## Selecting from crystals that contain niobium by band gap

Question: which of 12 crystals that contain niobium has a band gap of 5.0 eV, within 0.2 eV? The band gap is calculated one candidate at a time with HSE06 in VASP 6.6.1. Structures were relaxed beforehand with PBEsol.

Each candidate's mean atomic mass is known in advance, as follows:

```
candidate,structure,mean atomic mass (u)
Nb2MoN3,P-6m2,54
NbPO5,Pnma,29
LiNbO3,R3c,30
Lu2NbVO8,C2,52
Sr3NbGaO7,I4mm,45
ZrNbCN,P4/mmm,53
Na2TaNbO6,P4/mmm,42
Nb2NiO6,P4_2/mnm,38
Sr2ScNbO6,Pmm2,41
YScNb2O8,P2,37
NbGaC2,P6_3mc,47
Li2TaNbSe6,P4/m,76
```

The choice of candidates follows a trend seen earlier for crystals that contain niobium. Those with a higher mean atomic mass mostly have a smaller band gap. First candidate: Na2TaNbO6, band gap 3.2 eV. The result is too low. Moving to a lower mean atomic mass, LiNbO3 at 30 u gives 4.9 eV. That is within the tolerance around the target of 5.0 eV, so this crystal is the answer. The search took two runs.